**On the biaxial strain in the (0001) plane required for a target volume per atom in Zr3Si3N8 (P-6)**

This section determines the biaxial strain in the (0001) plane at which the volume per atom of Zr3Si3N8 (P-6) reaches 14.021 Å³, within 0.030 Å³. The answer is obtained from PBE calculations in VASP. The available runs are restricted to the settings -1.6, -0.8, 0, +0.8 and +1.6 %.

The initial run is made at -1.6 % and gives 13.532 Å³. The last value was too low. Because stretching a crystal usually gives it more volume, the search continued at -0.8 %, where the value is 13.700 Å³. A linear estimate from the last two runs places the target near +0.73 %. The closest setting available, +0.8 %, yields 14.020 Å³. The result agrees with the target of 14.021 Å³ within the tolerance, so no further run is needed.